The question in this section is which of 14 crystals of 5 elements has a longitudinal speed of sound of 4.79 km/s, to within 0.09 km/s. The longitudinal speed of sound was calculated one candidate at a time with PET-MAD-S 1.6 in UPET. Below is a table of the candidates with their mean atomic mass, which is already known.

| candidate | structure | mean atomic mass (u) |
|---|---|---|
| Ga2InSb3As2P4 | P1 | 74 |
| Na4Ag4Te2SeS | I4mm | 74 |
| Ga2InSbAsP | Pmn2_1 | 80 |
| LiCuHgPbTe4 | I-4 | 124 |
| MgZnCdHgTe4 | Aem2 | 114 |
| Zn3Cd3Te4SeS | P1 | 96 |
| HfSi2Ge2SnN8 | Pm | 44 |
| HfTiWMoSi4 | Pmm2 | 77 |
| Cu2SeC2SN2 | Pm | 36 |
| Al2In8Sb3AsP6 | Pm | 80 |
| MgAlInTe2S2 | C2 | 69 |
| Mg3Zn2CdSe3S3 | Cm | 54 |
| Al2In4SbAs3P2 | P1 | 77 |
| Al3In3Sb2AsP3 | Aem2 | 70 |

Among crystals of 5 elements, previous results show that the longitudinal speed of sound is mostly lower where the mean atomic mass is higher, so the choice was guided by the mean atomic mass.

First, Ga2InSb3As2P4 was calculated, and the result is 3.96 km/s. The value is below the target, so the next candidate has a lower mean atomic mass. This is Mg3Zn2CdSe3S3 (54 u), which gives 4.75 km/s. This is within the tolerance, so this crystal is the one that was being looked for.